Adjusting pressure to reach a given lattice parameter a in SrEuTi2O6 (Fm-3m)

Goal: a lattice parameter a of 7.7301 Å for SrEuTi2O6 (Fm-3m), within 0.0070 Å, set by pressure. All runs are PBEsol calculations in VASP 6.6.1. Calculations can be set up at 0, 3, 6, 9 and 12 GPa and at no other settings.

Run 1 is at 0 GPa: 7.7737 Å.

The current value is too high, and pressure usually shortens the lattice parameters. The search therefore moves to 6 GPa. The result there is 7.6972 Å.

A linear estimate from the last two runs puts the target at about 3.4 GPa. The run at 3 GPa, the closest setting, gives 7.7343 Å.

This is close enough to 7.7301 Å. The search is complete.